# Searching crystals of space group P-4m2 for a given minimum optical phonon frequency

Out of 12 crystals of space group P-4m2, which one has a minimum optical phonon frequency of 36.7 cm⁻¹, to within 7.0 cm⁻¹? I calculated the candidates one by one with PBE in ABINIT. Here is the mean nearest-neighbour distance for each candidate, taken from earlier calculations:

<table>
<tr><th>candidate</th><th>mean nearest-neighbour distance (Å)</th></tr>
<tr><td>Al2PN</td><td>2.0745</td></tr>
<tr><td>ZnPbS2</td><td>2.5150</td></tr>
<tr><td>HfGeO4</td><td>1.9513</td></tr>
<tr><td>ZnBeS2</td><td>2.1935</td></tr>
<tr><td>AlInP2</td><td>2.4434</td></tr>
<tr><td>In2SbP</td><td>2.6865</td></tr>
<tr><td>In2SbAs</td><td>2.7504</td></tr>
<tr><td>Al4AsP3</td><td>2.4007</td></tr>
<tr><td>InAlN2</td><td>1.9929</td></tr>
<tr><td>InBN2</td><td>1.7925</td></tr>
<tr><td>GaAlSb2</td><td>2.6930</td></tr>
<tr><td>ScInN2</td><td>2.1318</td></tr>
</table>

Among crystals of space group P-4m2, the earlier results show a trend: a larger mean nearest-neighbour distance mostly comes with a lower minimum optical phonon frequency. This tells us where to look.

Starting with ZnBeS2, the calculated minimum optical phonon frequency is 144.0 cm⁻¹. That is too high, so the next candidate should have a larger mean nearest-neighbour distance: In2SbP, with 2.6865 Å. It gives 49.0 cm⁻¹. A straight line through the last two results puts the target at a mean nearest-neighbour distance of about 2.7503 Å. Of the remaining candidates, In2SbAs is closest, at 2.7504 Å, and it gives 42.9 cm⁻¹. This crystal matches the target within tolerance, which ends the search.